The aim is to locate the biaxial strain in the (0001) plane for which the mean nearest-neighbour distance of MgCd5Se3S3 (P3m1) comes to 2.570 Å within 0.001 Å, using PBE in VASP 6.6.1. The calculations can only be done at -1.5, -1, -0.5 and 0 %, not at values in between.

A first calculation at 0 % comes out at 2.574 Å.

Because stretching a crystal usually moves its atoms apart, a result that is too high points toward -0.5 %. Running that setting gives 2.570 Å.

That falls within the tolerance, so no further runs are needed.